## Search among crystals that contain caesium for a given effective electron mass

Task: find, among 9 crystals that contain caesium, a crystal whose effective electron mass is 0.347 mₑ (tolerance 0.006 mₑ). Method: PBEsol+D3(BJ), program: GPAW 26.7.0, one candidate per run.

Earlier calculations give the band gap for each candidate, as listed below.

```
candidate     structure  band gap (eV)
CsBa2PI2          P-6m2            1.1
CsRbNa2Be2F8         P3            6.3
Cs2BrCl            R-3m            4.7
Cs2BrCl          P4/mmm            4.7
CsBa2PCl2         P-6m2            1.2
Cs2AgSbCl6        Fm-3m            1.0
CsKNaAlH6         F-43m            2.3
CsBa2PBr2         P-6m2            1.1
CsSnAs           P6_3mc            0.4
```

The choice is guided by earlier results for crystals that contain caesium: in these, a larger band gap mostly comes with a larger effective electron mass. First candidate: Cs2BrCl (P4/mmm), with 0.509 mₑ. To lower the result, CsBa2PCl2 is taken next, with a smaller band gap of 1.2 eV. It gives 0.485 mₑ. Since the value exceeds the target, we move to a smaller band gap and take CsSnAs, whose band gap is 0.4 eV. The result is 0.168 mₑ. Fitting a straight line to the last two results gives a band gap of roughly 0.9 eV. Of those left, Cs2AgSbCl6 (1.0 eV) is nearest, and its value is 0.350 mₑ. This crystal meets the target 0.347 mₑ within the tolerance, so it is the one sought. The search ends after four runs.